Finding the right strain along [1-100] under uniaxial stress for a chosen band gap in ZnCdSi2O6 (R3)

The question here is which strain along [1-100] under uniaxial stress brings the band gap of ZnCdSi2O6 (R3) to 3.008 eV, within 0.004 eV. We answer it with PBE calculations in VASP 6.6.1. These calculations start from structures that had already been relaxed with another method, PBEsol. Runs are possible at 0, +1, +2 and +3 %, and at no other settings.

A first calculation at 0 % yields 3.055 eV.
The opening run sat at one end of the range of settings, and its value was too high. With only one direction left to explore, we move to +2 %, which produces 3.008 eV.
That is close enough, and the search ends.